# Finding a wanted effective electron mass among crystals that contain potassium

Which of 12 crystals that contain potassium has an effective electron mass of 0.441 mₑ, to within 0.020 mₑ? We calculate the effective electron mass one candidate at a time with PBEsol in Quantum ESPRESSO.

The minimum direct gap of each candidate is known from previous calculations and is given in the table.

| candidate | structure | minimum direct gap (eV) |
|---|---|---|
| K2TaNbO6 | Fm-3m | 1.811 |
| KY2AgO4 | C2/m | 2.480 |
| KBa2BrO6 | Fm-3m | 1.473 |
| K2ZnCl2F2 | I4/mmm | 4.681 |
| K4CdSb2 | R-3m | 0.908 |
| K4SeS | R-3m | 2.254 |
| KAgB2H8 | P3m1 | 3.187 |
| KInS2 | R-3m | 2.124 |
| KCaZrTaO6 | F-43m | 2.746 |
| K2TlBiCl6 | Fm-3m | 1.707 |
| K2PNO6 | Pm | 3.112 |
| K4PbTe3 | I4/mcm | 1.012 |

Among crystals that contain potassium, a larger minimum direct gap has in earlier results mostly gone with a larger effective electron mass, and we use this to pick the next candidate.

For K4PbTe3, the first candidate, the effective electron mass is 0.131 mₑ. This is too low, so we go to a crystal with a larger minimum direct gap: K2TaNbO6, whose minimum direct gap is 1.811 eV. It gives 0.388 mₑ. From the last two results, a linear estimate suggests a minimum direct gap of about 1.976 eV. We take KInS2, the nearest remaining crystal at 2.124 eV, and get 0.209 mₑ. This goes against the rule of thumb, since KInS2 moved away from the target. The minimum direct gap is clearly not the only factor, and the search goes on. We need a higher value, so we choose KCaZrTaO6 with its larger minimum direct gap of 2.746 eV. It gives 0.457 mₑ. This crystal meets the target of 0.441 mₑ, so the search stops after four runs.